# Finding the share of In replaced by Al at which AgInTe2 (I-42d) reaches a target lattice parameter c

The task is to find the share of In replaced by Al at which AgInTe2 (I-42d) has a lattice parameter c of 12.679 Å, to within 0.040 Å. Each run uses PET-OMat-S in UPET. Runs can only be done at 0, 25, 50, 75 and 100 %. Nothing in between is available.

The search begins at 0 %, with a result of 12.959 Å. With the first run at an extreme setting giving too high a value, there was only one way to go, and 50 % was run next, giving 12.593 Å. The runs at 0 % and 50 % fall on either side of the target. A run at 25 %, between the two, yields 12.777 Å. Neither 25 % nor 50 %, adjacent among the available settings, gives a result within the tolerance, although their results enclose 12.679 Å. The closer of the two is 50 % with 12.593 Å. A linear estimate places the crossing at about 38 %.